Finding the share of Cr replaced by Ru at which TaCrN (P4/nmm) reaches a target density

The aim of this numerical experiment is to find the share of Cr replaced by Ru at which the density of TaCrN (P4/nmm) reaches 12.358 g/cm³, within 0.070 g/cm³, using r2SCAN calculations in the unnamed code. Only the settings 0, 25, 50, 75 and 100 % are admissible in the runs, which means that the search proceeds over these values alone.

At 75 %, the starting point of the search, the result is 13.405 g/cm³. Since the value is too high and a single point cannot indicate which way to proceed, a second run at 50 % follows. It gives 13.115 g/cm³. The last step went in the right direction but not far enough, so we continue further to 0 %, which gives 12.396 g/cm³. With this value inside the tolerance, the search is complete after three runs.

The runs described above are listed in the table below in the order in which they were carried out.

| share replaced (%) | density (g/cm³) |
|---|---|
| 75 | 13.405 |
| 50 | 13.115 |
| 0 | 12.396 |